Finding the pressure at which CdCu2SnO4 (P-3m1) reaches a given density

For CdCu2SnO4 (P-3m1), the density depends on the pressure. Using PBEsol in VASP 6.6.1, we search for the pressure that gives 6.3 g/cm³, within 0.1 g/cm³. Consider only 0, 4, 8 and 16 GPa, since runs at any other setting are not possible here.

We begin at 0 GPa and obtain 6.1 g/cm³. The value so far is too low. Since pressure raises the density, the next setting is 4 GPa. It gives 6.3 g/cm³. This lies within the tolerance, and the search ends.